For LiZnAs (half-Heusler), the aim is a change in volume per atom of -16.814 %, within 0.500 %. The question is what pressure gets there, and PBEsol+U calculations in VASP answer it. The calculations can only be run at a fixed set of settings: 4, 8, 12 and 16 GPa.

To begin with, a calculation at 12 GPa yields -13.554 %.

That is too high, and one run does not show which way to go, so a second run is made at 16 GPa. It gives -16.483 %.

This lands close enough to the target of -16.814 %, and the search stops there.